## Selecting crystals that contain arsenic by their minimum direct gap

Calculations with G0W0@PBE in VASP 6.6.1 were used to find which of 12 crystals that contain arsenic has a minimum direct gap of 1.61 eV, within 0.09 eV. We calculated one candidate at a time. The crystal structures had been relaxed beforehand with a different method, LDA. The mean atomic mass of each candidate is already known and is listed below.

```
candidate          mean atomic mass (u)
MgBe2As2 (P-3m1)                   38.4
GaAlAs2 (P-4m2)                    61.6
Al2AsP (Pmn2_1)                    40.0
Ga4AsP3 (Pmm2)                     55.8
Ga3As2P (I-4m2)                    65.0
AlIn3As4 (Cm)                      83.9
Al3In2As5 (R3m)                    68.5
FeAs2 (Pnnm)                       68.6
NaYAsBr (R3m)                      66.7
Al2AsP (R3m)                       40.0
AlIn2SbAs2 (Imm2)                  88.0
Ga3AsP2 (I-4m2)                    57.7
```

In earlier results for crystals that contain arsenic, crystals whose mean atomic mass is higher mostly have a smaller minimum direct gap. We rely on this trend when selecting candidates. The first calculation, for MgBe2As2, gave 3.20 eV. To lower the result, the next candidate needed a higher mean atomic mass. Al3In2As5, with 68.5 u, gave 1.55 eV. It is therefore the crystal that was looked for. The search required two runs.